# The density of LaTiAl4 (P6/mmm) as a function of strain along [11-20] under uniaxial stress

The aim is to determine at which strain along [11-20] under uniaxial stress the density of LaTiAl4 (P6/mmm) reaches 4.024 g/cm³, within 0.004 g/cm³. This is addressed with calculations at the rev-vdW-DF2 level in VASP. Calculations are available only at 0, +1.5, +3 and +4.5 %.

At +4.5 %, the starting point, the calculation gives 3.993 g/cm³.

So far the result is too low. It is known that stretching a crystal usually lowers its density. The search therefore moves to +1.5 %, and the result there is 4.052 g/cm³.

On a linear estimate from the last two points, the target would be met at about +2.9 %. A run at +3 %, the nearest setting available, gives 4.023 g/cm³.

The value is thus close enough to the target of 4.024 g/cm³, and the search concludes.